Goal: find the share of Pb replaced by Hg at which PbS (rock salt) has a density of 7.7 g/cm³, give or take 0.1 g/cm³. Method: PBEsol in VASP. For this check, the available settings are 0, 25, 50, 75 and 100 %, so the answer has to come from one of those.

First run at 100 %: 9.5 g/cm³. First run: an extreme setting, and the value is too high. There is nothing further out in that direction, so the search moves the other way. 75 % gives 9.0 g/cm³.

A straight line through the last two runs reaches the target at about 10 %. The nearest available setting is 0 %, which gives 7.7 g/cm³. This one is inside the tolerance, and the search ends with three runs.